**Locating a required maximum zone-centre phonon frequency without LO shift among crystals of space group P6_3/mmc that contain tin**

From a set of 13 crystals of space group P6_3/mmc that contain tin, a crystal with a maximum zone-centre phonon frequency without LO shift of 298.8 cm⁻¹, within 20.0 cm⁻¹, is to be found. For this, PET-OMat-S calculations in UPET are carried out on one candidate after another. The volume per atom of each candidate is known from earlier calculations and is listed below.

| candidate | volume per atom (Å³) |
|---|---|
| Mg3Sn | 22.7 |
| Na2LiSn | 27.3 |
| Ti2SnB | 16.2 |
| TiCoSn | 15.7 |
| Ti2SnP | 18.1 |
| Na2MgSn | 28.1 |
| La2Sn | 32.1 |
| FeMoSn | 15.8 |
| HfCuSn | 18.5 |
| Nb2SnC | 16.1 |
| Mg2PtSn | 19.9 |
| Ti2AlSn | 18.7 |
| MgSn3 | 26.1 |

Earlier results for crystals of space group P6_3/mmc that contain tin show that those with a larger volume per atom mostly have a lower maximum zone-centre phonon frequency without LO shift. This guides the choice of candidates. For MgSn3, the first candidate, the result is 152.9 cm⁻¹. The result lies below the target. Moving to a smaller volume per atom, the next candidate is Mg2PtSn (19.9 Å³), which gives 300.2 cm⁻¹. The result matches the target of 298.8 cm⁻¹ within the tolerance, so this crystal is the one sought, found after two runs.